I want to find the strain along [100] under uniaxial stress at which NaMgF3 (Pnma) has a band gap of 7.86 eV, to within 0.01 eV. The runs use r2SCAN in Quantum ESPRESSO 7.5. These calculations start from structures relaxed earlier with PBEsol. For reference, the settings that can be run are 0, +1.5, +3 and +4.5 %. Values in between cannot be computed directly.

First run: at 0 %, the value is 7.97 eV.

The value from the first run, taken at an end of the range, was too high. The settings left to try all lie on the same side of it. Of these, +3 % is next, with a result of 7.86 eV. The target of 7.86 eV is now met within the tolerance, so the search ends after two runs.